Calculations with PBE in the unnamed code are used to find the share of N replaced by C for which TiNb3N4 (Imm2) attains a density of states near the Fermi level of 0.529 states/eV per atom, to within 0.007 states/eV per atom. The settings considered here are restricted to 0, 5, 12.5 and 25 %.

An initial run is made at 5 % and results in 0.420 states/eV per atom. This value is too low, and a single run does not show in which direction to proceed, so a second run is made at 12.5 %. It gives 0.469 states/eV per atom. A straight line through the last two runs reaches the target at about 21.7 %. The nearest available setting, 25 %, gives 0.529 states/eV per atom. With this value, the target of 0.529 states/eV per atom is met within the tolerance, so the search was ended after three runs.

In the table below, the runs are reproduced in the order in which they were made.

| share replaced (%) | DOS within 0.4 eV of the Fermi level (states/eV per atom) |
|---|---|
| 5 | 0.420 |
| 12.5 | 0.469 |
| 25 | 0.529 |